## Search over pressure for a wanted lattice parameter c in GaB7P4N4 (Pmm2)

At which pressure does the lattice parameter c of GaB7P4N4 (Pmm2) reach 5.177 Å, within 0.001 Å? Answered by GFN1-xTB calculations in tblite. Settings other than 0, 1, 2 and 3 GPa cannot be run.

The first setting, 0 GPa, gives 5.192 Å. The value is too high. Since pressure usually shortens the lattice parameters, the next setting is 2 GPa, which gives 5.182 Å. A straight line through the last two results points to about 3.0 GPa. 3 GPa is the nearest setting and gives 5.177 Å. This is within tolerance, and the search ends after three runs.